Using PBEsol in VASP, I searched for the biaxial strain in the (111) plane at which LiF (rock salt) has a mean nearest-neighbour distance of 2.0013 Å, within 0.0020 Å. Settings other than -2, -1, 0, +1 and +2 % could not be run, so only those values are covered.

I began at +2 % and got 2.0226 Å.
The value so far is too high. Since stretching a crystal usually moves its atoms apart, the next setting to try is 0 %, which gave 2.0015 Å.
That is within tolerance of the target, so the search stops here.